# Which of the crystals that contain phosphorus reaches a target density

To identify which of 12 crystals that contain phosphorus has a density of 5.158 g/cm³ within 0.080 g/cm³, we calculate the candidates one at a time with r2SCAN in VASP. Each candidate's mean atomic mass, known in advance, appears in the table below.

```json
[
  {"candidate": "Al2In4Sb3P3 (P3m1)", "mean atomic mass (u)": 81},
  {"candidate": "Al3BAs2P2 (Pm)", "mean atomic mass (u)": 38},
  {"candidate": "Ag3P (R-3m)", "mean atomic mass (u)": 89},
  {"candidate": "B5P3N2 (R3m)", "mean atomic mass (u)": 17},
  {"candidate": "Ga2InP3 (Cm)", "mean atomic mass (u)": 58},
  {"candidate": "Al3In2P4N (R3m)", "mean atomic mass (u)": 45},
  {"candidate": "GaIn5As5P (P3m1)", "mean atomic mass (u)": 87},
  {"candidate": "GaIn5As2P4 (P1)", "mean atomic mass (u)": 76},
  {"candidate": "NiSi2P3 (Imm2)", "mean atomic mass (u)": 35},
  {"candidate": "VIn2PO8 (Amm2)", "mean atomic mass (u)": 37},
  {"candidate": "AlGa4InP6 (P3m1)", "mean atomic mass (u)": 51},
  {"candidate": "Al2AsP (P4/mmm)", "mean atomic mass (u)": 40}
]
```

Among crystals that contain phosphorus, a higher mean atomic mass mostly goes with a higher density in earlier results. We use this trend to choose the next candidate. The first candidate, Al3In2P4N, gives 3.667 g/cm³. The value falls short of the target, and we choose GaIn5As5P, whose mean atomic mass is higher at 87 u. It gives 5.356 g/cm³. The straight line through the last two results meets the target at a mean atomic mass of about 82 u, so Al2In4Sb3P3, with 81 u, comes next. It gives 4.723 g/cm³. Search terminated without result. From the results so far and the search rule, the sought crystal should have a mean atomic mass between 81 u and 87 u. None of the untried candidates falls in this interval. Closest value obtained: 5.356 g/cm³, for GaIn5As5P.